Using SevenNet-0 in SevenNet, I looked for the pressure at which the lattice parameter a of Zr3Hf2O10 (R-3m) equals 3.590 Å to within 0.002 Å. Only the following settings could be computed: 0, 2, 4, 6 and 8 GPa.

I started at 0 GPa and got 3.620 Å.

So far the value was too high. It is well established that pressure usually shortens the lattice parameters, so the next setting to try was 4 GPa, and it gave 3.600 Å.

A straight line through the last two runs reaches the target at about 6.0 GPa. The nearest setting available is 6 GPa, and it gives 3.590 Å.

This is within the tolerance, so the search is over.